The question is which of 9 crystals that contain selenium has a band gap of 0.323 eV, within 0.030 eV. I calculated candidates one at a time using PBE+D3 in ABINIT. The crystal structures were relaxed with PBE+D3(BJ) before these calculations.

This table gives the mean atomic mass of each candidate, known before the search.

| candidate | mean atomic mass (u) |
|---|---|
| Ga3InSe2S2 (P3m1) | 68.26 |
| Sb4Te2Se3S (Pm) | 101.12 |
| GaSe (P6_3/mmc) | 74.35 |
| InSe (R3m) | 96.90 |
| Sb4Te3Se3 (P2/m) | 110.68 |
| InSe (P-6m2) | 96.90 |
| GaInSeS (P-3m1) | 73.89 |
| In4TeSe2S (P3m1) | 97.11 |
| Al2TeSe (R3m) | 65.13 |

Earlier results for crystals that contain selenium show that those with a higher mean atomic mass mostly have a smaller band gap. I used this to guide the choice. I began with In4TeSe2S and got 0.253 eV. Too low. I moved to InSe (P-6m2), whose mean atomic mass is lower at 96.90 u, and got 0.310 eV. This crystal fits the target within the tolerance, and I stopped the search after two runs.